## Target strain normal to the plane for WMoO6 (P2_1/m): search over biaxial strain in the (001) plane

For WMoO6 (P2_1/m), the biaxial strain in the (001) plane giving a strain normal to the plane of 1.5 % within 0.3 % is located by calculations with rVV10 in the unnamed code. Runs can be performed at -2, -1, +1 and +2 %, and at no other setting.

The search starts at -2 %, with a result of 3.3 %. It is known that a crystal that is stretched in a plane usually gets thinner across it. As the value was too high, the search moved to +1 %, and the result was -1.5 %. Linear estimation from the last two runs places the target near -0.9 %. The closest available setting, -1 %, gives 1.6 %. This is within the tolerance, and the search was stopped after three runs.